The pressure required for PbClF (P4/nmm) to have a lattice parameter a of 4.1177 Å, within a tolerance of 0.0040 Å, is found through a series of PBEsol calculations in CP2K. Calculations are available only at the settings 0, 1, 2 and 4 GPa.

At 0 GPa, the initial run gives 4.1422 Å. It is known that pressure usually shortens the lattice parameters. As the result so far is too high, the search moves to 1 GPa, where the value is 4.1204 Å. This is within the tolerance, and the search ends after two runs.